At which pressure does the effective hole mass of Cs2AgSbCl6 (Fm-3m) attain 0.326 mₑ, within a tolerance of 0.005 mₑ? This question is addressed by LDA calculations in GPAW 26.7.0. All calculations were performed on structures previously relaxed at the r2SCAN level. The set of settings at which runs were possible comprises 0, 2, 4 and 6 GPa and no others.

The search starts at 0 GPa and returns 0.395 mₑ. A result that is too high at the outermost setting leaves only one direction open. The subsequent run therefore used 4 GPa, for which the value was 0.325 mₑ.

This value lies within the tolerance, and the search therefore ends after two runs. The interpolated setting for exactly 0.326 mₑ is approximately 3.94 GPa.